At what biaxial strain in the (001) plane does the density of SrO (rock salt) come to 5.293 g/cm³, within 0.010 g/cm³? Calculations with LDA in Quantum ESPRESSO answer this. The computed data cover only the settings -1.6, -0.8, 0, +0.8 and +1.6 %.

The first run, at -1.6 %, gives 5.426 g/cm³. It is known that stretching a crystal usually lowers its density. As the value obtained so far is too high, -0.8 % is chosen next and yields 5.362 g/cm³. A linear estimate places the target at about +0.06 %. The run at the nearest setting, 0 %, yields 5.297 g/cm³. The target of 5.293 g/cm³ is thus met within the tolerance.